Searching crystals of space group I4/mcm for a target density

To find a density of 4.96 g/cm³ within 0.30 g/cm³ among 13 crystals of space group I4/mcm, the candidates are calculated one by one with PBE in GPAW. The following table gives the known mean atomic mass of every candidate.

| candidate | mean atomic mass (u) |
|---|---|
| HgPb2 | 205.00 |
| MnSn2 | 97.45 |
| W2B | 126.16 |
| PdPbF4 | 64.94 |
| Ta5Si3 | 123.63 |
| MgGeO3 | 28.99 |
| GaInSe2 | 85.62 |
| ZnPb2 | 159.93 |
| RbInTe2 | 113.87 |
| Tl2Au | 201.91 |
| CsBa2Br5 | 100.89 |
| HfPdGe2 | 107.54 |
| LuAlO3 | 49.99 |

For crystals of space group I4/mcm, earlier results indicate that the mean atomic mass and the density mostly rise together: a higher mean atomic mass tends to accompany a higher density. The choice of candidates follows this. The first candidate is ZnPb2, with a density of 10.04 g/cm³. To bring the value down, the next candidate is GaInSe2, with a lower mean atomic mass of 85.62 u. Its result is 5.32 g/cm³. A straight line through the previous two results reaches the target at a mean atomic mass of about 79.95 u. Calculating PdPbF4, the closest remaining candidate at 64.94 u, gives 6.60 g/cm³. With PdPbF4, the result moved away from the target. The mean atomic mass is therefore not all that counts, and further candidates are needed. Because the result is too high, LuAlO3 is calculated next. Its mean atomic mass of 49.99 u is lower, and it yields 8.16 g/cm³. The value for LuAlO3 departs from the expected trend and moves away from the target. This shows that the mean atomic mass is not the sole influence. The search continues. Because the result is too high, MgGeO3 is calculated next. Its mean atomic mass of 28.99 u is lower, and it yields 4.83 g/cm³. This is the crystal that was looked for, and the search ends.